We search 12 crystals with the zinc-blende structure for one with a band gap of 0.56 eV, within 0.10 eV, and calculate each candidate in turn with PBE+D4 in VASP. The known mean atomic mass of every candidate appears in the following table.

| candidate | mean atomic mass (u) |
|---|---|
| GaAs | 72.3 |
| BeSe | 44.0 |
| CsI | 129.9 |
| InAs | 94.9 |
| GdO | 86.6 |
| InP | 72.9 |
| GaP | 50.3 |
| MgSe | 51.6 |
| InSb | 118.3 |
| KCl | 37.3 |
| AlN | 20.5 |
| ZnSe | 72.2 |

For crystals with the zinc-blende structure, earlier results link a higher mean atomic mass to a smaller band gap in most cases, and we pick candidates accordingly. For KCl, the first candidate, we get 4.77 eV. The result is too high. Next comes InSb, whose mean atomic mass is higher at 118.3 u, and it yields 0.00 eV. We need a higher result, so we take InAs, with a lower mean atomic mass of 94.9 u. The calculation gives 0.00 eV. Since the value is too low, we try GdO, which has a lower mean atomic mass (86.6 u). It gives 0.00 eV. The value falls short, and InP (mean atomic mass 72.9 u, which is lower) comes next, giving 0.63 eV. The search therefore ends with this crystal as the one we are looking for.